Search over strain along [1-100] under uniaxial stress for a target band gap in Na3Sb (P6_3/mmc)

At which strain along [1-100] under uniaxial stress does the band gap of Na3Sb (P6_3/mmc) come to 0.378 eV, within 0.005 eV? PBEsol calculations in VASP 6.6.1 were used to find out. Runs were restricted to 0, +1, +2 and +3 %.

Run one was done at +1 % and gave 0.411 eV. This was too high. With only one run, the direction was not yet known, so a second run was made at 0 %. It gave 0.439 eV. By linear estimate from the two latest runs, the target lay near +2.2 %. The next run used +2 % and gave 0.381 eV. The result met the target of 0.378 eV within the tolerance, so no further runs were made.

All runs from the steps above were collected in the table below, earliest first.

```
strain (%)  band gap (eV)
1                   0.411
0                   0.439
2                   0.381
```